Finding the biaxial strain in the (0001) plane that gives Pt3Ru5 (P-6m2) a chosen in-plane stress

The aim was to find the biaxial strain in the (0001) plane that brings the in-plane stress of Pt3Ru5 (P-6m2) to 9.66 GPa, within 1.00 GPa. I calculated it with r2SCAN in VASP. The answer has to come from runs at -2, -1, +1 and +2 %, as I cannot run at any other setting.

I started at +1 %, which gives 5.28 GPa.

So far the value is too low. Since more stretching needs more tensile stress, I moved to +2 %, which gives 9.82 GPa. I accepted this value, since it lies within the tolerance, and made no further runs.